**Minimum direct gap across sheets that contain bromine: a search for a target value**

Which of 12 sheets that contain bromine has a minimum direct gap of 2.47 eV, within 0.09 eV? We calculate the minimum direct gap candidate by candidate with PBE+D3(BJ) in GPAW 26.7.0.

Earlier calculations give the mean nearest-neighbour distance for every candidate, as the following table shows.

| candidate | form | mean nearest-neighbour distance (Å) |
|---|---|---|
| ZrAsBr | parallel, As over Br | 2.6872 |
| ScNbP2Br2 | 3 layers | 2.5093 |
| CaCdBr4 | single layer | 2.8250 |
| SbBr3 | 2 layers | 2.8261 |
| MoTe4Br | single layer | 2.7716 |
| NbSe2Br2 | 2 layers | 2.5435 |
| TiBrN | 2 layers | 2.2013 |
| Bi4BrCl3O4 | single layer | 2.5802 |
| Bi2I5Br | single layer | 3.0218 |
| CdBr2 | 3 layers | 2.7943 |
| ScVAs2Br2 | 2 layers | 2.5072 |
| Hf2IBrN2 | turned 180°, I over Hf | 2.4214 |

Earlier results for sheets that contain bromine show that those with a larger mean nearest-neighbour distance mostly have a larger minimum direct gap. This guides the choice of the next candidate.

We start with MoTe4Br. The calculation gives 1.05 eV.

Too low. Next comes Bi2I5Br, with a larger mean nearest-neighbour distance of 3.0218 Å. We obtain 2.64 eV.

Since the result is too high, we go to a smaller mean nearest-neighbour distance: SbBr3, at 2.8261 Å, gives 2.41 eV.

This crystal matches the target of 2.47 eV, and the search stops after three runs.